# Finding the thickness of a film with (110) faces at which InP (zinc blende) reaches a given electron affinity

At what thickness of a film with (110) faces does the electron affinity of InP (zinc blende) reach 3.55 eV, to within 0.04 eV? We answer this with calculations using PBE in VASP. Only the settings 4.2, 8.4, 12.6 and 16.8 Å are open to calculation, so the search proceeds over this list alone.

At 8.4 Å, the starting point, the result is 4.02 eV.

That lies too high, but with only one result we cannot yet tell which way to move. A second run at 4.2 Å gives 3.57 eV. Since this is close enough to the target of 3.55 eV, no further runs are needed.